Which of 12 crystals that contain aluminium has an elastic constant C11 of 153.7 GPa, within 7.0 GPa? The elastic constant C11 is calculated for one candidate at a time with PBEsol in the unnamed code.

Known from earlier work, the volume per atom of each candidate is shown below.

```
candidate          volume per atom (Å³)
AlGaCu2O4 (R-3m)                   10.4
Al5RhWMo (P4/mmm)                  14.7
Al4CuRh5 (P4/mmm)                  13.0
Ti3Al2Mo (P-3m1)                   15.6
ZrAlC2 (R-3m)                      11.3
Ti2AlRu (P3m1)                     15.4
AlInO3 (R32)                       10.6
AlGa3InN5 (R3m)                    12.0
Al3CoRh (P3m1)                     14.3
Zn2AlAgO4 (I-42m)                  12.1
AlAg7 (Fm-3m)                      16.5
Sc2AlInO6 (R3)                     11.0
```

Previous work on crystals that contain aluminium shows that their volumes per atom and elastic constants C11 mostly move in opposite directions, which guides the selection. Starting with Al3CoRh, we obtain an elastic constant C11 of 242.9 GPa. Too high. The next candidate should have a larger volume per atom, so we take AlAg7 (16.5 Å³). Its result is 149.5 GPa. This crystal is therefore the one sought, and the search ends after two runs.